Our goal is a crystal with a minimum direct gap of 2.68 eV, within 0.08 eV, chosen from 12 crystals of space group Pnma that contain sulfur. The calculations use r2SCAN in VASP 6.6.1, and we run them for one candidate at a time.

The following table gives one value per candidate: its volume per atom, as found in earlier calculations.

| candidate | volume per atom (Å³) |
|---|---|
| CuSbS2 | 20.9 |
| NbTlS3 | 23.6 |
| CuAgS | 17.8 |
| LaLuS3 | 24.4 |
| BiSI | 32.8 |
| TlAgS | 24.3 |
| TaCuS3 | 19.9 |
| FeSb2S4 | 20.4 |
| Lu2S3 | 20.4 |
| Ba2CdS3 | 28.4 |
| CsCSN | 26.6 |
| Ca3GeS | 27.9 |

Let us use what is already known about crystals of space group Pnma that contain sulfur. For these crystals, earlier results show that a larger volume per atom mostly comes with a larger minimum direct gap, and this helps us decide which candidate to try.

The first candidate is TaCuS3. Its minimum direct gap comes out as 0.64 eV. Since the value is too low, a crystal with a larger volume per atom is chosen next. This is CsCSN, with 26.6 Å³, and it gives 4.77 eV. The last two results define a straight line, and that line meets the target at a volume per atom of about 23.2 Å³. Of the remaining candidates, NbTlS3, with 23.6 Å³, is the best match. It gives 0.67 eV. If we draw a straight line through the last two results, it reaches the target at a volume per atom of roughly 25.1 Å³. The closest remaining candidate is LaLuS3 (24.4 Å³), which gives 2.66 eV. The result for LaLuS3, 2.66 eV, meets the target of 2.68 eV. The search is finished after four runs.